### Finding the biaxial strain in the (010) plane that gives TaNbO5 (Pmc2_1) a wanted volume per atom

Question: what biaxial strain in the (010) plane gives TaNbO5 (Pmc2_1) a volume per atom of 17.0 Å³, within 0.1 Å³? Runs at several settings with r2SCAN in the unnamed plane-wave code answer it. The available settings are -1, 0, +1 and +2 %. Runs at other values are not possible.

The first run, at 0 %, gives 17.3 Å³.

So far the result is too high. From physics we know that stretching a crystal usually gives it more volume. Following that, the next run is at -1 %, which gives 17.0 Å³. With this, the target 17.0 Å³ is met within the tolerance. The search is complete.